### Search for the biaxial strain in the (001) plane that yields a specified band gap in Ga3In5Se5S3 (Pm)

Runs at different values of the biaxial strain in the (001) plane were performed with HSE06@PBE in GPAW in order to bring the band gap of Ga3In5Se5S3 (Pm) to 0.991 eV, within 0.030 eV. Prior to these calculations, all structures had been relaxed with r2SCAN+D3(BJ). Only the settings 0, +1, +2 and +3 % could be sampled in the runs.

The first calculation, at 0 %, gives 1.381 eV. A value that was too high was obtained at the extreme setting used first, so that only one side of the range was left to be searched. The calculation with +2 % gave 0.979 eV. The result therefore agrees with the target of 0.991 eV within the tolerance, so no further runs were made. In total, two runs were required.